### Search for a target shear modulus among crystals that contain silicon

From a set of 12 crystals that contain silicon, a crystal with a shear modulus of 47.8 GPa, within 3.0 GPa, is to be found. For this, SevenNet-0 calculations in SevenNet are carried out on one candidate after another. The formation energy of each candidate is known from earlier calculations and is listed below.

| candidate | formation energy (eV/atom) |
|---|---|
| Sc2SiGeO7 (Cm) | −2.892 |
| SiSn2CO8 (Cmmm) | −1.323 |
| SiGeO4 (Cmmm) | −2.129 |
| NiPt3Si4 (P2_1/m) | −0.630 |
| Pd3IrSi3Ge (Pm) | −0.548 |
| Hf6SiSnO16 (C2/m) | −3.151 |
| Si3GeSn2C4 (P3m1) | 0.253 |
| Ti3Co2NiSi2Ge (Pm) | −0.794 |
| TaSi3Ge4 (P-43m) | 0.309 |
| Ti3Co3Si2Ge (P-6) | −0.784 |
| VNi4Si10 (R-3m) | −0.326 |
| Si3Ge2Sn (P3m1) | 0.057 |

Earlier results for crystals that contain silicon show that those with a higher formation energy mostly have a lower shear modulus. This guides the choice of candidates.

The search starts with TaSi3Ge4, for which the calculation gives 13.4 GPa.

To bring the result up, a candidate with a lower formation energy is needed. The next calculation is for Ti3Co3Si2Ge, with a formation energy of −0.784 eV/atom, and gives 51.2 GPa.

The straight line defined by the two most recent results reaches the target at a formation energy near −0.686 eV/atom. Accordingly, NiPt3Si4 is calculated next, its formation energy of −0.630 eV/atom being the closest among those left. The result is 32.2 GPa.

After three runs, the search ends without a crystal at the target of 47.8 GPa. The results obtained and the search rule place the expected formation energy between −0.784 eV/atom and −0.630 eV/atom, but no candidate that remains untested lies in that range. The nearest value was recorded for Ti3Co3Si2Ge, at 51.2 GPa.